Picking out a crystal with the right electron affinity from films that contain antimony

Our goal is a crystal with an electron affinity of 4.074 eV, within 0.020 eV, chosen from 8 films that contain antimony. The calculations use TPSS in VASP 6.6.1, and we run them for one candidate at a time. The atomic positions and cell shapes come from an earlier relaxation with r2SCAN.

Here are the candidates together with their band gaps, taken from earlier calculations.

| candidate | crystal structure | film | band gap (eV) |
|---|---|---|---|
| Al2InSb3(010) | Imm2 | 20.0 Å | 0.6 |
| AlGa2SbAs2(11-20) | P3m1 | 10.3 Å | 0.7 |
| CdSb(010) | Pbca | 8.3 Å | 0.7 |
| InSb(110) | zinc blende | 7.0 Å | 0.3 |
| AlGa2Sb3(100) | Imm2 | 8.7 Å | 0.7 |
| Al4GaSb5(100) | Imm2 | 8.7 Å | 0.8 |
| NaSbO2(001) | C2/c | 4.4 Å | 2.7 |
| In3SbAsP(010) | Imm2 | 6.6 Å | 0.2 |

Earlier results for films that contain antimony show that those with a larger band gap mostly have a smaller electron affinity. We can use this to guide our choice among the candidates.

We start with InSb(110), whose electron affinity comes out as 4.325 eV.

To bring the value down, a crystal with a larger band gap is needed. Al2InSb3(010), with a band gap of 0.6 eV, gives 4.079 eV.

This falls within the tolerance, so the search is complete after two runs, and this crystal is our answer.